Calculations with PBEsol in Quantum ESPRESSO were used to establish the pressure at which HfO2 (fluorite) attained a static permittivity of 33.2, with a tolerance of 0.4. The grid of settings comprised 0, 4, 8 and 12 GPa only.

Starting at 0 GPa, we obtained 36.1. Since the result from the extreme setting used first was too high, all remaining candidates lay on one side of it. The run with 8 GPa followed and yielded 30.6. A linear estimate from the last two runs placed the target near 4.2 GPa, so the next run was made at 4 GPa, the closest available setting. It gave 33.0. The value was within the tolerance, and the search was complete after three runs.